## Locating the strain along [010] under uniaxial stress at which NaSi2N3 (Cmc2_1) reaches a target mean nearest-neighbour distance

At which strain along [010] under uniaxial stress does the mean nearest-neighbour distance of NaSi2N3 (Cmc2_1) reach 1.824 Å, within 0.001 Å? This is answered with PET-OMAD-S calculations in UPET 0.3.1. Runs are available only at -2.4, -1.6, -0.8 and 0 %.

First run, at 0 %: 1.831 Å. Stretching a crystal usually moves its atoms apart. With the value too high, the next run uses -0.8 % and gives 1.827 Å. By a linear estimate the target lies at about -1.40 %. The next run is at the nearest available setting, -1.6 %: 1.824 Å. The result lies within tolerance. Total: three runs.

The following table lists each of the runs above in the order in which they were carried out.

| strain (%) | mean nearest-neighbour distance (Å) |
|---|---|
| 0 | 1.831 |
| -0.8 | 1.827 |
| -1.6 | 1.824 |